Which of these 12 films with (010) faces reaches an ionisation energy of 6.735 eV (within 0.080 eV)? We check one candidate after another with LDA calculations in Quantum ESPRESSO. Here is the band gap of each candidate, taken from earlier calculations.

| candidate | crystal structure | film | band gap (eV) |
|---|---|---|---|
| HfSiO4(010) | Cmmm | 12.9 Å | 1.596 |
| Sc2GeTe3Se(010) | Imm2 | 5.7 Å | 0.344 |
| BiSeI(010) | Pnma | 6.3 Å | 1.126 |
| Pt3Se4S2(010) | Cm | 3.7 Å | 0.199 |
| Li2TaNbN4(010) | C2/m | 7.6 Å | 0.508 |
| Pb2SeS(010) | C2/m | 4.2 Å | 1.533 |
| V2O5(010) | Pmmn | 11.6 Å | 0.689 |
| ZnCd2SeS2(010) | Cm | 6.0 Å | 1.700 |
| Na2SO4(010) | Fddd | 11.9 Å | 4.597 |
| Mg2CdHg2Te3S2(010) | Cm | 6.5 Å | 1.572 |
| Zn3SeS2(010) | Cc | 17.2 Å | 2.028 |
| CsPbBr3(010) | Pnma | 4.5 Å | 3.121 |

In earlier results for films with (010) faces, the crystals with a higher ionisation energy were mostly the ones with a larger band gap, so we use the band gap to guide the search.

The first candidate, Pt3Se4S2(010), gives 4.897 eV. To bring the value up, we choose a crystal with a larger band gap, namely CsPbBr3(010) (3.121 eV). The result is 6.139 eV. From the last two results, a straight line suggests a band gap of about 4.523 eV. Among the remaining crystals, Na2SO4(010) with 4.597 eV is closest. It gives 6.782 eV. This is close enough to the target of 6.735 eV, so the search ends with this crystal after three runs.